# GaAlN2 (R-3m): shear modulus against biaxial strain in the (11-20) plane

Task: find the biaxial strain in the (11-20) plane at which GaAlN2 (R-3m) has a shear modulus of 173.07 GPa, within 2.00 GPa. The runs use PBEsol in Quantum ESPRESSO. The choice of setting is limited to -1, 0, +1 and +2 %.

At 0 %, the first run gives 178.30 GPa. Too high. One point cannot show the direction. We try -1 % and get 189.00 GPa. Wrong direction. The next run is at +1 %, on the other side. It gives 167.21 GPa. The target 173.07 GPa lies between the results for 0 % and +1 %. Neither result is within the tolerance. The closest is 0 %, with 178.30 GPa. A straight line between the two results reaches the target at about +0.5 %.

For reference, the table below shows each run in turn.

\begin{tabular}{lr}
\hline
strain (\%) & shear modulus (GPa) \\
\hline
0 & 178.30 \\
-1 & 189.00 \\
1 & 167.21 \\
\hline
\end{tabular}